The pressure required for a target lattice parameter c of SrCN2 (R-3m)

For SrCN2 (R-3m), the pressure is sought at which the lattice parameter c comes to 15.125 Å within 0.007 Å. The runs use TPSS in VASP. Calculations are available only at the following settings: 0, 2, 4, 6 and 8 GPa.

Starting at 4 GPa, the value comes out as 15.023 Å.

Because pressure usually shortens the lattice parameters and the value so far is too low, 0 GPa is the setting to try next. It gives 15.121 Å.

The value falls inside the tolerance around the target, 15.125 Å, and the search ends.